Finding a crystal with a given effective electron mass among crystals that contain boron

Which of 8 crystals that contain boron has an effective electron mass of 0.087 mₑ, within 0.002 mₑ? We answer this one candidate at a time. Each calculation uses PBEsol+D3(BJ) in GPAW. The crystal structures were relaxed beforehand with PBEsol. Earlier calculations give the band gap of each candidate. The table lists these values.

```
candidate,band gap (eV)
Al2In2BAs5 (Cm),0.3
Al6GaBN8 (Pm),3.8
B2SbP (P-4m2),0.5
B4Sb3P (P-43m),0.8
B3SbAsP (Imm2),0.4
AlBN2 (P3m1),4.0
B4SbP3 (P-43m),0.8
BSb (zinc blende),0.7
```

For crystals that contain boron, band gaps and effective electron masses mostly rise together in earlier results. So a larger band gap points to a larger effective electron mass. The choice follows this rule. First candidate: Al6GaBN8, with an effective electron mass of 0.339 mₑ. This is too high. So a crystal with a smaller band gap comes next. That is Al2In2BAs5, with a band gap of 0.3 eV. It gives 0.087 mₑ. This crystal meets the target of 0.087 mₑ. The search stops here.